### Finding the strain along [001] under uniaxial stress at which Sn2SeS (Pmm2) reaches a given volume per atom

Consider Sn2SeS (Pmm2). Calculations with PBE in ABINIT 10.8.3 are used to find the strain along [001] under uniaxial stress at which its volume per atom equals 26.78 Å³, to within 0.02 Å³. We are restricted to the settings -1.5, -0.75, 0, +0.75 and +1.5 %, and no other runs can be performed.

At 0 %, the starting point, the result is 26.90 Å³. At this stage the value is too high. It is known that stretching a crystal usually gives it more volume, and so the setting −1.5 % should bring the value closer to the target. The run gives 26.69 Å³.

If the last two results are joined by a straight line, the target falls at about −0.86 %. We calculate at −0.75 %, the available setting nearest to it, and get 26.79 Å³. Since this is close enough to the target of 26.78 Å³, no further runs are needed.